### Determination of the pressure that yields a prescribed density in Al2Ga6Te3Se3S2 (Pm)

Calculations with MACE-MPA-0+D3(BJ) in MACE are used to find the pressure for which Al2Ga6Te3Se3S2 (Pm) attains a density of 5.367 g/cm³, to within 0.040 g/cm³. The settings considered here are restricted to 0, 1.5, 3, 4.5 and 6 GPa.

A first calculation at 0 GPa gives 4.655 g/cm³. It is known that pressure raises the density. With the current value too low, the calculation was therefore repeated at 1.5 GPa, which yielded 4.878 g/cm³.

A linear estimate from the last two runs places the target near 4.8 GPa. The closest setting available is 4.5 GPa, and it yields 5.230 g/cm³. From a straight line through the two most recent results, the target is expected at about 5.7 GPa. The run is made at 6 GPa, the nearest available setting, and gives 5.367 g/cm³. This lies within the tolerance, and the search was concluded after four runs.